We search 12 crystals of two elements for a shear modulus of 122 GPa, allowing 5 GPa. The candidates are calculated one after another with PBE, using VASP. The volume per atom of the candidates, from earlier calculations, is as follows.

| candidate | structure | volume per atom (Å³) |
|---|---|---|
| PdIr | WC type | 14.855 |
| InP | R-3m | 26.678 |
| AlP | zinc blende | 20.859 |
| ScBi | rock salt | 27.449 |
| Ba2S3 | I4_1md | 30.011 |
| TlSe | I4/mcm | 30.452 |
| NiIr3 | Cu3Au type | 13.816 |
| NbW2 | Fmmm | 16.671 |
| PtIr | P4/mmm | 15.052 |
| MgIn3 | P4/mmm | 25.646 |
| NiBi2 | C2/m | 24.407 |
| SiO2 | C2 | 17.506 |

Earlier results for crystals of two elements show that those with a larger volume per atom mostly have a lower shear modulus. This guides the choice. Our first choice is TlSe, and its shear modulus is 9 GPa. The result is below the target. We therefore turn to a crystal with a smaller volume per atom, namely NbW2 (16.671 Å³), and obtain 110 GPa. A linear estimate based on the last two results points to a volume per atom of about 15.034 Å³. We take PtIr, whose volume per atom of 15.052 Å³ is closest among those left, and get 125 GPa. This is the crystal we were looking for, so the search ends here.